In this exercise, the electron affinity of 12 films with (0001) faces is calculated one at a time with PBE in CP2K 2026.2 until one comes within 0.1 eV of 3.6 eV. For each candidate, the band gap was obtained in earlier calculations. The values are collected here.

```
candidate        crystal structure                    film  band gap (eV)
Si(0001)                  P6_3/mmc        19.1 Å, H-capped          0.856
AlGaO3(0001)                     –  9 Å, Ga at the surface          3.369
Sc2O3(0001)                   R-3c                   9.4 Å          4.128
CO2(0001)                   P3_121                   4.6 Å          5.422
Li3Bi(0001)               P6_3/mmc                   8.5 Å          1.012
Rh2O3(0001)                   R-3c                  14.0 Å          0.446
Rh2S3(0001)                      –  8 Å, Rh at the surface          0.222
In2O3(0001)                   R-3c                   9.7 Å          1.259
LuF3(0001)                   P-3c1                  10.3 Å          6.798
Al2Rh4S9(0001)                   –  8 Å, Al at the surface          0.825
ScAl2GaO6(0001)                  –  9 Å, Sc at the surface          2.696
Rh4Ir2S9(0001)                   –  8 Å, Ir at the surface          0.164
```

To pick the next candidate, we use a trend seen in earlier results for films with (0001) faces: a larger band gap mostly comes with a smaller electron affinity.

We start with Rh4Ir2S9(0001). Its electron affinity comes out as 5.0 eV. That is too high, so the next candidate should have a larger band gap: ScAl2GaO6(0001), with 2.696 eV. It gives 1.1 eV. Next, a linear estimate from the last two results gives a band gap of about 1.073 eV, so Li3Bi(0001) (1.012 eV) is calculated. It gives 2.2 eV. Since the result is too low, we pick a crystal with a smaller band gap, namely Rh2S3(0001) (0.222 eV), and get 4.8 eV. A straight line through the last two results puts the target at a band gap of about 0.587 eV. Among the candidates left, Rh2O3(0001) comes nearest (0.446 eV), and it gives 4.5 eV. With the value above the target, Si(0001) is chosen for its larger band gap of 0.856 eV. It yields 3.6 eV. The search among the candidates therefore ends with this crystal, whose result lies within the tolerance.